TaMoN2 (P-6m2): setting the lattice parameter c by pressure

For TaMoN2 (P-6m2), the pressure is varied until the lattice parameter c reaches 11.3659 Å, within 0.0007 Å. Each value comes from CHGNet 0.3.0 in the chgnet package. Runs are restricted to 0, 2, 4 and 6 GPa, and no other settings can be requested.

We start at 0 GPa and obtain 11.3855 Å. The current result is too high, and pressure usually shortens the lattice parameters. The search therefore moves to 4 GPa and obtains 11.3640 Å.

With the target between 0 GPa and 4 GPa, 2 GPa is the next setting. The result is 11.3658 Å. This meets the target of 11.3659 Å within tolerance, and the search ends after three runs in total.